Finding the biaxial strain in the (001) plane that gives RbI (CsCl type) the wanted in-plane stress

We're searching for the biaxial strain in the (001) plane that gives RbI (CsCl type) an in-plane stress of 0.29 GPa, plus or minus 0.07 GPa, by running r2SCAN in GPAW 26.7.0 at several settings. We can only run the calculation at a fixed set of settings, namely -2, -1, +1 and +2 %.

Starting at −1 %, the result is −0.35 GPa. The value so far is too low. We know that more stretching needs more tensile stress, so the next setting should lie on the side that corrects this. That points to +1 %, which gives 0.32 GPa. This result is within the tolerance, which ends the search. Interpolating between the runs, we'd hit exactly 0.29 GPa at about +0.91 %.